Picking a crystal by minimum direct gap among crystals of four elements

Among 11 crystals of four elements, I looked for one with a minimum direct gap of 2.4 eV, give or take 0.2 eV. Each candidate was calculated separately with HSEsol in VASP 6.6.1. The atomic positions and cells were relaxed with PBE first, and the calculations here were run on those structures. For each candidate, the mean atomic mass is already available:

| candidate | mean atomic mass (u) |
|---|---|
| LaTi2AgO6 (P4/mmm) | 44 |
| K2Na2GeSe4 (Fddd) | 57 |
| MgHgTeSe (Pmm2) | 108 |
| BaCaHf2O6 (Pmm2) | 63 |
| BaSrHf2O6 (P4/mmm) | 68 |
| LaZnSbO (P4/nmm) | 86 |
| Sr2HfTiO6 (Fm-3m) | 50 |
| SrCuBiS3 (Cmcm) | 76 |
| KBa4Sb3O (I4/mcm) | 108 |
| ZrTiPb2O6 (Imm2) | 65 |
| BaYbPBr (R3m) | 105 |

Looking at earlier results for crystals of four elements, those with a higher mean atomic mass tend to have a smaller minimum direct gap. I used that to pick candidates.

LaTi2AgO6 comes first, at 3.5 eV. Too high. Moving to a higher mean atomic mass, the next candidate is K2Na2GeSe4 (57 u), which gives 2.3 eV. This one meets the target of 2.4 eV, so the search ends here after two runs.